How I found the pressure for a chosen lattice parameter a in PbS (rock salt)

The question is at which pressure the lattice parameter a of PbS (rock salt) reaches 5.870 Å, within 0.007 Å. I answered it with r2SCAN calculations in GPAW. I can only run the calculations at 0, 1.5, 3 and 4.5 GPa, so the answer has to come from one of those settings.

I started at 0 GPa and got 5.967 Å. The result so far is too high, and pressure usually shortens the lattice parameters. That points to 3 GPa, and the run there gave 5.875 Å. This is close enough to 5.870 Å, so no further runs were needed.